To find out which thickness of a film with (001) faces gives BaI2 (Pnma) a band gap of 3.72 eV, within 0.05 eV, we carry out a series of PBEsol calculations in VASP. Calculations are available only at the following settings: 5.3, 10.6, 15.9 and 21.1 Å.

The first run, at 5.3 Å, gives 4.14 eV. Starting at the limit of the range, the first run gave too high a value. The remaining settings all lie on one side of it. Of these, 15.9 Å comes next. Its run gives 3.73 eV. That is close enough to the target of 3.72 eV, and the search stops.